A survey of crystals of four elements for a chosen bulk modulus

Out of 11 crystals of four elements, we look for a crystal whose bulk modulus comes to 54.08 GPa, allowing 8.00 GPa. Its bulk modulus is computed candidate by candidate with PET-OMAD-S in UPET.

Earlier calculations give the formation energy of each candidate, and these values are listed in the table below.

| candidate | formation energy (eV/atom) |
|---|---|
| SbAs3Te5Se (Cm) | −0.060 |
| Al5Ga2As6P (Cm) | −0.413 |
| TaNb3C2N2 (I4/mmm) | −0.910 |
| YSc3In2N6 (Amm2) | −1.240 |
| LiAuRh2Pb8 (P422) | −0.091 |
| Al6GaBAs8 (P-42m) | −0.304 |
| AlIn3Sb2P2 (Amm2) | −0.134 |
| TiTaSi2Ge2 (C2) | −0.511 |
| Cd2Pb6Se5S3 (Pm) | −0.516 |
| Zr2Nb2VN5 (R3m) | −1.472 |
| GaCuSeS (P-4) | −0.530 |

Since earlier results for crystals of four elements show that a higher formation energy mostly goes with a lower bulk modulus, the formation energy of each candidate serves as a guide in choosing which one to try.

Our first calculation is for YSc3In2N6, and it returns a bulk modulus of 179.86 GPa. Because the last value is too high, the next candidate should have a higher formation energy. GaCuSeS, at −0.530 eV/atom, is chosen and yields 74.47 GPa. From the last two points, a straight line reaches the target at a formation energy of about −0.393 eV/atom. We therefore calculate Al5Ga2As6P, whose formation energy of −0.413 eV/atom is closest, and obtain 68.27 GPa. If the last two results are joined by a straight line, the target falls at a formation energy of about −0.145 eV/atom. The nearest candidate still available is AlIn3Sb2P2, at −0.134 eV/atom, with a result of 53.98 GPa. This crystal is therefore the one the search was looking for.